Looking for a crystal with a chosen work function among single layers

The question here was which of the 14 single layers reaches a work function of 5.128 eV to within 0.080 eV. I used PBE+D3(BJ) in VASP and calculated the candidates one after the other.

The following table shows the mean nearest-neighbour distance of the candidates, as known from earlier calculations.

```
candidate	mean nearest-neighbour distance (Å)
Ce2TeI2	3.148
NbSbSe4	2.627
VMoS4	2.357
SiTe2	2.708
NbSn3S8	2.529
MoSO	2.251
HfNbSe4	2.624
Hf2TiTe3Se3	2.681
TiS2	2.415
ScNbSe2S2	2.522
La2TeI2	3.196
TaNbPdSe6	2.533
ZrHf2Te2Se4	2.713
Nb3Se2S4	2.497
```

My choice was guided by a trend in earlier results for single layers: those with a larger mean nearest-neighbour distance mostly have a smaller work function.

The search started with La2TeI2, whose work function turned out to be 3.801 eV. Since the result was below the target, I moved to a smaller mean nearest-neighbour distance and tried Hf2TiTe3Se3 (2.681 Å), which gave 4.885 eV. I drew a straight line through my last two results, which reaches the target at a mean nearest-neighbour distance of roughly 2.566 Å. I therefore chose TaNbPdSe6, whose mean nearest-neighbour distance is 2.533 Å, and got 5.161 eV. This crystal matches the target of 5.128 eV within the tolerance, which ended my search.